The aim of this part was to find the pressure at which the Fermi velocity of In (I4/mmm) reached 16.102 ×10⁵ m/s, within 0.080 ×10⁵ m/s. To answer this, calculations were run with PBE in SIESTA. Because runs were possible at 0, 2, 4 and 8 GPa only, the search was restricted to this set of settings.

A first run was made at 0 GPa. It gave 14.430 ×10⁵ m/s. Since the first run had been at the end of the available settings and its value was too low, the remaining candidates all lay on one side. Running 2 GPa next gave 15.026 ×10⁵ m/s. From a straight line through the two most recent runs, the target lay at about 5.6 GPa. The next run was made at 4 GPa, the nearest available setting, and gave 15.483 ×10⁵ m/s. A linear estimate based on the last two runs gave about 6.7 GPa. The run at the nearest available setting, 8 GPa, gave 16.124 ×10⁵ m/s. This met the target of 16.102 ×10⁵ m/s within the tolerance, so the search was complete.